This section follows a search for the pressure at which the volume per atom of SiO2 (rutile) equals 7.943 Å³ within 0.010 Å³, using PBE in ABINIT. Runs exist for 0, 2.5, 5 and 7.5 GPa and for no other settings, so the question has to be answered on this grid.

Our first run is at 0 GPa. It gives 8.017 Å³. Our current result is too high. We know from physics that pressure lowers the volume per atom. This points to 5 GPa as the next setting, and the calculation gives 7.873 Å³. A linear estimate based on the last two runs places the target at roughly 2.6 GPa. At 2.5 GPa, the closest setting we can use, the result is 7.943 Å³. With this value inside the tolerance, the search is complete after three runs.